## Searching crystals of three elements for a target minimum direct gap

The target is a minimum direct gap of 1.1 eV, within 0.1 eV, and the candidates are 13 crystals of three elements. Calculations with r2SCAN+rVV10 in VASP are run for one candidate after another. Before these calculations, the structures had been relaxed with a different method, PBE.

The mean atomic mass of each candidate is already known and is listed below.

| candidate | mean atomic mass (u) |
|---|---|
| ScInSe3 (Cm) | 79.34 |
| NbAsO4 (Cmcm) | 38.64 |
| Al3InSb4 (Amm2) | 85.35 |
| LuScO3 (C2/m) | 53.58 |
| LiNbO3 (R-3c) | 29.57 |
| Zr3Hf2O10 (R-3m) | 52.71 |
| SnPbO2 (R3m) | 89.48 |
| Hf5SnN8 (F-43m) | 80.23 |
| CsAg3O2 (P-3m1) | 81.42 |
| Zn2HgTe3 (Imm2) | 119.02 |
| LiTaO3 (P4/mbm) | 47.18 |
| Hf3SnO8 (C2/m) | 65.18 |
| Ge5SnN8 (F-43m) | 42.42 |

The choice of candidates is guided by earlier results for crystals of three elements: there, a higher mean atomic mass mostly comes with a smaller minimum direct gap.

For the first candidate, Zn2HgTe3, the calculation gives 0.7 eV. To bring the value up, the next candidate should have a lower mean atomic mass. The choice is Al3InSb4, at 85.35 u, which gives 1.1 eV. This crystal is the one that was looked for, so the search ends here.